At what biaxial strain in the (0001) plane does the volume per atom of TiNbCrN3 (P3m1) reach 9.53 Å³, to within 0.01 Å³? We answer this with calculations using PET-OMat-S in UPET. We can carry out runs at -3, -2, -1 and 0 % and at no other settings.

The search opens with a run at 0 %, which gives 9.78 Å³.

So far the value is too high. Physics gives a clear hint here: stretching a crystal usually gives it more volume. Following that hint, we move to -1 % and obtain 9.69 Å³.

By a straight-line estimate from the two latest runs, we need about -2.8 %. The closest setting is -3 %, which gives 9.53 Å³.

This meets the tolerance, and no further runs are needed.